At which pressure does the mean nearest-neighbour distance of CsRbSn2Cl6 (P4/mmm) come to 2.84 Å, within 0.01 Å? Calculations with SevenNet-0+D3(BJ) in SevenNet give the answer. Results can be looked up for the settings 0, 1, 2, 3 and 4 GPa, but not for any intermediate setting.

The search begins with a run at 3 GPa. The result is 2.87 Å.

At this point the result is too high. It is known that pressure usually brings the atoms closer together. The search therefore continues with 4 GPa, and the value becomes 2.85 Å. That is close enough to the target of 2.84 Å, and the search ends after two runs.